**Search among crystals of space group Cm for a target band gap**

This page records a search among 9 crystals of space group Cm for a band gap of 1.463 eV, within 0.060 eV. Each candidate is calculated in turn with HSE06@PBE in GPAW. The crystal structures had been relaxed with r2SCAN before these calculations. The candidates are listed with their known mean atomic mass.

```
candidate	mean atomic mass (u)
Ge6Te5Se	96.1
ZnCdHgSe3	102.5
Hf2Sn2S5O3	66.9
W3MoO12	52.5
Al2In2BP5	44.9
Ge4SnTe5	104.7
Zn3Cd2SeS4	62.8
ZnHgSnTe3	127.9
MgSiGeSnN4	37.5
```

Previous calculations on crystals of space group Cm mostly show a smaller band gap for those with a higher mean atomic mass. The search was guided accordingly. W3MoO12 is calculated first, and its band gap comes out as 2.795 eV. With the result above the target, Ge4SnTe5 is calculated next, as its mean atomic mass of 104.7 u is higher. This yields 0.625 eV. With the result below the target, Hf2Sn2S5O3 is calculated next, as its mean atomic mass of 66.9 u is lower. This yields 1.377 eV. The linear estimate from the last two results is a mean atomic mass of about 62.6 u. The remaining candidate nearest to that is Zn3Cd2SeS4, at 62.8 u, and it gave 2.363 eV. Search outcome: no match. According to the guiding rule and the values computed so far, the wanted crystal should have a mean atomic mass in the range 62.8 u to 66.9 u. No candidate left untested falls within this range. The closest value, 1.377 eV, was given by Hf2Sn2S5O3.